**Share of N replaced by C as a control on the maximum atomic spin moment of Mg4VN4 (P-43m)**

The task is to find the share of N replaced by C at which Mg4VN4 (P-43m) has a maximum atomic spin moment of −0.01 μB, to within 0.04 μB. The calculations use PBEsol in Quantum ESPRESSO 7.5. The choice of settings is limited to 0, 6.25, 12.5 and 25 %.

At 6.25 %, the first calculation yields 0.71 μB. Since the value is too high and the direction is unknown, we try 12.5 %. This gives 0.68 μB.

The step helped but was too small. At 25 % the result is 0.00 μB. The result lies within the tolerance, and the target of −0.01 μB is met after three runs.